For 11 crystals of space group Amm2, the maximum zone-centre phonon frequency without LO shift is computed one by one with CHGNet 0.3.0 using the chgnet package, until a value of 858.62 cm⁻¹ within 20.00 cm⁻¹ is found.

Earlier calculations have given the volume per atom for every candidate. These values are collected below.

```
candidate,volume per atom (Å³)
Si3Ge4Sn,23.8
Mg2CrSO8,12.0
Si7Sn,22.2
NbMoO5,14.2
Mg2CrSeO8,12.7
CaVSeO2,16.4
SrZrO3,14.9
CaSnSeO2,17.9
Si7Ge,20.8
NbWO5,14.3
WMoO6,14.6
```

For crystals of space group Amm2, a lower maximum zone-centre phonon frequency without LO shift has mostly been found together with a larger volume per atom in earlier results, and candidates are chosen on this basis.

1. The first candidate is Si3Ge4Sn, and its maximum zone-centre phonon frequency without LO shift comes out as 270.94 cm⁻¹.
2. The value falls short of the target. Next, NbWO5 is chosen for its smaller volume per atom (14.3 Å³), and 694.82 cm⁻¹ is obtained.
3. Since the result is too low, a smaller volume per atom is required. The candidate Mg2CrSO8 (12.0 Å³) gives 1033.03 cm⁻¹.
4. A straight line through the last two results puts the target at a volume per atom of about 13.2 Å³. Of the candidates left, Mg2CrSeO8 comes nearest, at 12.7 Å³. It gives 848.43 cm⁻¹.

This is the crystal that was sought, and the search ends after four runs.